At which biaxial strain in the (001) plane does the volume per atom of InAlSb2 (P-4m2) reach 33.05 Å³, within 0.05 Å³? This is answered here by calculations with PBE in VASP. The data set covers the settings -2.25, -1.5, -0.75 and 0 % and no others.

Run one is made at 0 %. It gives 33.16 Å³.

The value so far is too high. Since stretching a crystal usually gives it more volume, the next setting to try is -0.75 %, which gives 32.91 Å³.

Here the target falls in a gap. The results for the neighbouring settings -0.75 % and 0 % lie on either side of 33.05 Å³, and neither is within the tolerance. The nearest is 0 %, which gives 33.16 Å³. A linear estimate between the two places the target at roughly -0.33 %.